Candidates are taken from 10 aluminium-doped crystals and calculated one by one with UPET at the PET-MAD-S 1.6 level, until one has a substitution energy within 0.09 eV of -1.76 eV.

For each candidate, the change in volume per atom from earlier calculations is listed below.

| candidate | crystal structure | defect | change in volume (%) |
|---|---|---|---|
| SiGe | I-4m2 | Al-doped, cell of 30 atoms | 0.911 |
| ThRhSi3 | I4mm | Al-doped, cell of 25 atoms | 0.614 |
| Si5Ge3 | R3m | Al-doped, cell of 32 atoms | 0.637 |
| Si3Ge5Sn2 | I-4m2 | Al-doped, cell of 30 atoms | 0.679 |
| Cd3HgS4 | P-43m | Al-doped, cell of 32 atoms | -1.927 |
| GaIn2Sb2As | Cm | Al-doped, cell of 36 atoms | 0.071 |
| ZnHgSeS | Pmm2 | Al-doped, cell of 32 atoms | -1.445 |
| V6SiAs | Pm-3 | Al-doped, cell of 32 atoms | 0.660 |
| SiGe7 | Amm2 | Al-doped, cell of 32 atoms | 0.170 |
| AuSn | Cmcm | Al-doped, −1.5% biaxial strain in the (11-20) plane, cell of 32 atoms | -0.838 |

Trend used for selection, valid for aluminium-doped crystals: a larger change in volume per atom usually goes with a higher substitution energy, according to earlier results. For Al-doped Cd3HgS4, the first candidate, the calculation gives -2.23 eV. The result falls short of the target. The next choice, Al-doped ZnHgSeS, has a larger change in volume per atom of -1.445 % and gives -1.80 eV. The crystal sought has been found, after two runs.